This entry searches 10 crystals that contain silicon for a transverse speed of sound of 2.86 km/s within 0.20 km/s. Each candidate is calculated in turn with LDA in GPAW.

The table lists the mean nearest-neighbour distance of every candidate, taken from earlier calculations.

| candidate | mean nearest-neighbour distance (Å) |
|---|---|
| HfPtSi (half-Heusler) | 2.60 |
| Si3Ge (R-3m) | 2.35 |
| Si3SnO8 (Pmmm) | 1.80 |
| WSiGe (I4mm) | 2.61 |
| SiC (wurtzite) | 1.88 |
| SiSn (wurtzite) | 2.57 |
| SiC (zinc blende) | 1.88 |
| GeSiC2 (P-4m2) | 1.91 |
| SiGe2 (Pmn2_1) | 2.39 |
| Y2Ni2SiTe (R3m) | 2.56 |

In earlier results for crystals that contain silicon, those whose mean nearest-neighbour distance is larger mostly have a lower transverse speed of sound. The selection follows this rule, restricted to crystals that contain silicon. Starting with SiGe2, the calculated transverse speed of sound is 3.55 km/s. Too high: the search moves to a larger mean nearest-neighbour distance, choosing SiSn (2.57 Å). The result is 2.94 km/s. This matches the target of 2.86 km/s within the tolerance, so the crystal is the one looked for.